For Si3Ge3SnC (Cm), at which biaxial strain in the (001) plane does the volume per atom come to 20.1 Å³ within 0.1 Å³? This is settled by PET-MAD-S 1.6 calculations in UPET 0.3.1. Only -1.5, 0, +1.5 and +3 % are on offer as run settings.

A first calculation at 0 % comes out at 19.6 Å³. +3 % was chosen next because stretching a crystal usually gives it more volume and the last value was too low. It comes out at 20.4 Å³. On a straight line through the last two results, the target would lie at about +1.9 %. The nearest setting to hand is +1.5 %. It gives 20.0 Å³. That is within the tolerance of the target, so the search stops here after three runs.